Among 14 crystals that contain gallium, a crystal with a band gap of 5.5 eV, within 0.2 eV, is sought. Candidates are calculated one after the other with HSE06 in VASP. Relaxation of the crystal structures was carried out earlier with PBE. The following table gives the mean atomic mass, already known, for each candidate.

| candidate | mean atomic mass (u) |
|---|---|
| Cs2Ga2SO3 (R-3m) | 61 |
| Ga4BiAs3 (P-4m2) | 89 |
| Y4AlGa3N8 (Pm) | 44 |
| Sc8GaInN10 (P-1) | 34 |
| LaGaO3 (cubic perovskite) | 51 |
| Al2GaInCu4O8 (P2/m) | 39 |
| GaAlP2 (P-4m2) | 40 |
| Ga3Sb2As (P3m1) | 88 |
| Al4Ga3As7 (R3m) | 60 |
| GaInP2 (Cm) | 62 |
| AlGaO3 (R-3) | 29 |
| Li2AlGaO4 (C222_1) | 22 |
| Ga2AsP (P-4m2) | 61 |
| Ga2AsP (P3m1) | 61 |

Among crystals that contain gallium, a higher mean atomic mass has mostly been found together with a smaller band gap in earlier results. The choice of the next candidate is guided by this.

A first calculation was made for Al4Ga3As7, giving 1.6 eV. Since the result was too low, AlGaO3 was chosen next for its lower mean atomic mass of 29 u. A value of 5.6 eV was obtained. The target of 5.5 eV is met by this crystal, so the search is ended here.